Calculations with rev-vdW-DF2 in CP2K 2026.2 are used to determine the share of Ca replaced by Cd at which CaCN2 (R-3m) has a band gap of 2.3 eV, to within 0.1 eV. Calculations are available only at the following settings: 0, 33.3, 66.7 and 100 %.

The first run, at 66.7 %, gives 2.5 eV.

This is too high, and a single run does not show which way to go, so a second run is made at 0 %. It gives 3.4 eV.

Since the value moved in the wrong direction, we turn to 100 %, on the opposite side, which gives 2.2 eV.

With the result now inside the tolerance, the search ends. It required three runs in all.

For reference, all of these runs are collected in the following table in the order they were made.

```json
[
  {"share replaced (%)": 66.7, "band gap (eV)": 2.5},
  {"share replaced (%)": 0, "band gap (eV)": 3.4},
  {"share replaced (%)": 100, "band gap (eV)": 2.2}
]
```